The task is to find which of 12 crystals that contain selenium has a density of 3.14 g/cm³, within 0.20 g/cm³. The density is calculated with LDA in SIESTA 5.4.2, one candidate at a time. The table below gives the mean atomic mass of each candidate, which is known beforehand.

\begin{tabular}{lr}
\hline
candidate & mean atomic mass (u) \\
\hline
Nb3MoSeS7 (P3m1) & 56.5 \\
NbSe2 (P6\_3/mmc) & 83.6 \\
Mo2TeSe3 (P3m1) & 92.7 \\
NaTaSe3 (R3c) & 88.2 \\
Ca3SeC (Pm-3m) & 42.2 \\
V2SeS (Imm2) & 53.2 \\
NbSe2F (P4/mmm) & 67.5 \\
Re4Te7Se (P3m1) & 143.1 \\
Mg2Cd4Te3Se3 (P3m1) & 93.2 \\
GaInHgSe4 (Aem2) & 100.1 \\
WMoTe2SeS (P3m1) & 107.7 \\
PbSe (Cmcm) & 143.1 \\
\hline
\end{tabular}

Among crystals that contain selenium, a higher mean atomic mass has mostly gone together with a higher density in earlier results, and the search makes use of this.

First we calculate NbSe2F, which gives 4.58 g/cm³. This is too high, so the next candidate should have a lower mean atomic mass: Ca3SeC, with a mean atomic mass of 42.2 u. It gives 3.13 g/cm³. Its result lies within the tolerance of the target, so this is the crystal sought, found after two runs.